The question is which biaxial strain in the (0001) plane brings the minimum direct gap of AlGaIn6N8 (P3m1) to 0.58 eV, within 0.01 eV. Calculations with r2SCAN in VASP answer it. The available settings are limited to -1.2, 0, +1.2 and +2.4 %.

Starting at 0 %, the calculation gives 0.68 eV. Since the value is too high and a single run gives no direction, the next run is at +1.2 %. Result: 0.67 eV. Not far enough yet. Continuing in the same direction to +2.4 %: 0.59 eV. This meets the target of 0.58 eV within tolerance, so no further runs are needed.